Among 10 crystals of three elements, we look for a density of states at the Fermi level of 0.258 states/eV per atom with a tolerance of 0.020 states/eV per atom. The density of states at the Fermi level of each candidate is calculated with PBEsol in CP2K, one at a time. All structures had first been relaxed with PBE. The properties were then calculated with another method. For every candidate, the mean atomic mass is already known. It is listed in the table below.

```
candidate         mean atomic mass (u)
TiVSi2 (Cmmm)                     38.7
TiNbAl6 (P4/mmm)                  37.8
ZnGeO3 (Cm)                       37.2
VWO5 (I4mm)                       45.0
TiAl6Mo (P4/mmm)                  38.2
TiTaAl6 (P4/mmm)                  48.8
NbVSi2 (Cmmm)                     50.0
ZnSnO3 (Cm)                       46.4
TiAl6W (P4/mmm)                   49.2
VMoSi2 (Cmmm)                     50.8
```

To decide which candidate to try, we use what is known about crystals of three elements. Earlier results show that those with a higher mean atomic mass mostly have a higher density of states at the Fermi level.

Candidate 1 is TiAl6W, with a calculated density of states at the Fermi level of 0.374 states/eV per atom. The value exceeds the target, so a crystal with a lower mean atomic mass comes next. For ZnSnO3, with 46.4 u, the result is 0.041 states/eV per atom. From the last two results, a straight line points to a mean atomic mass near 48.2 u. TiTaAl6 is nearest among those left, with 48.8 u, and gives 0.265 states/eV per atom. The result lies within the tolerance around the target, which makes this crystal the answer to the search.